### Tuning the band gap of AlGaSbAs (P3m1) by biaxial strain in the (0001) plane

We search for the biaxial strain in the (0001) plane at which the band gap of AlGaSbAs (P3m1) reaches 0.179 eV within 0.007 eV, computing each run with PBEsol in VASP. We restrict the calculations to the settings -2, -1, 0 and +1 %, since the setup admits no others.

At 0 %, the first calculation yields 0.250 eV. Too high. A single run gives no direction, so we add a run at +1 %, which yields 0.179 eV. That meets the tolerance, so no further run is needed.